The search described here concerns the biaxial strain in the (001) plane at which the density of AlGaO3 (Pmn2_1) attains 3.50 g/cm³, allowing a deviation of 0.01 g/cm³. It relies on calculations with PBE, run in SIESTA 5.4.2. Results can be obtained at -1, -0.5, 0, +0.5 and +1 %, and at no other settings.

The first run, at −1 %, gives 3.54 g/cm³. The result so far is too high. The relation that stretching a crystal usually lowers its density determines the side on which the search continues, and the calculation at 0 % yields 3.46 g/cm³. A straight line through the last two runs reaches the target at about −0.50 %. The nearest available setting is −0.5 %, which gives 3.50 g/cm³. The value falls within the accepted tolerance, which brings the search to an end after three runs.